Here is how I found the share of Hg replaced by Ag at which Li3Hg (Fm-3m) has a density of 3.188 g/cm³, to within 0.100 g/cm³. All runs were done with SevenNet-l3i5 in SevenNet. The settings open to us are 0, 25, 50, 75 and 100 %, and no other values can be run.

My starting point was 25 %, and the result there was 4.694 g/cm³.
It was too high, and without a second point I had no idea which way to go, so I ran 0 % as well, giving 5.215 g/cm³.
A straight line through the last two runs reaches the target at about 97 %, and the nearest setting available is 100 %, which gave 3.152 g/cm³.
Since this lies within the tolerance, the search was complete after three runs.